There are 13 crystals that contain lithium to choose from. The aim is a density of 4.751 g/cm³, within 0.300 g/cm³. Candidates are calculated one after the other with r2SCAN in GPAW.

We already know the mean atomic mass of all candidates. It is listed below.

| candidate | structure | mean atomic mass (u) |
|---|---|---|
| LiZnSb | half-Heusler | 64.69 |
| LiAl2Rh | Heusler | 40.95 |
| LiAg2Sn | Heusler | 85.35 |
| LiAs | P4/mmm | 40.93 |
| LiGa2Pt | Heusler | 85.37 |
| Li2LaIn | Heusler | 66.90 |
| LiI | rock salt | 66.92 |
| Li2ScSbS4 | C2/m | 38.60 |
| LiBr | CsCl type | 43.42 |
| LiAl3 | Cu3Au type | 21.97 |
| LiPt2Sn | Heusler | 128.95 |
| Li2LaSn | Heusler | 67.88 |
| Li6TeC | P-6m2 | 22.66 |

Earlier results suggest a rule that holds for crystals that contain lithium. Where the mean atomic mass is higher, the density is mostly higher as well. We follow this rule in choosing candidates.

A first calculation, for Li2LaSn, gives a density of 5.176 g/cm³.

The value is too high. A lower mean atomic mass is called for, so LiZnSb comes next (64.69 u). The result is 5.058 g/cm³.

Too high. We move to a lower mean atomic mass and select LiAl2Rh, with 40.95 u. There the value is 5.011 g/cm³.

With this result the target is met. The search ends here.